The transverse speed of sound of crystals of space group Fm-3m that contain oxygen and the search for a given value

Using MACE-MPA-0 in MACE, I calculated the transverse speed of sound for one candidate at a time, to find which of 10 crystals of space group Fm-3m that contain oxygen reaches 4.8 km/s within 0.1 km/s. Below is the mean atomic mass of every candidate, which did not need to be calculated:

| candidate | mean atomic mass (u) |
|---|---|
| Ba2NbBiO6 | 67 |
| LiHf2BiO6 | 67 |
| SrCaTi2O6 | 32 |
| Ba2AlRuO6 | 50 |
| K2TaVO6 | 41 |
| Ba6GeSnO2 | 105 |
| SrZr2PbO6 | 57 |
| Ca6SnPbO2 | 60 |
| Ba2NbFeO6 | 52 |
| Ba2ZrTaO6 | 64 |

The search was guided by a trend seen in earlier results for crystals of space group Fm-3m that contain oxygen, namely that a higher mean atomic mass mostly comes with a lower transverse speed of sound. Starting with Ba2NbFeO6, I obtained a transverse speed of sound of 3.3 km/s. That is too low, so I took a crystal with a lower mean atomic mass next: K2TaVO6, with a mean atomic mass of 41 u. It gave 4.4 km/s. On a straight line through the two latest results, the target corresponds to a mean atomic mass of about 37 u. Among the remaining crystals, SrCaTi2O6 is closest at 32 u. It gave 4.9 km/s. This is the crystal sought. The search took three runs in total.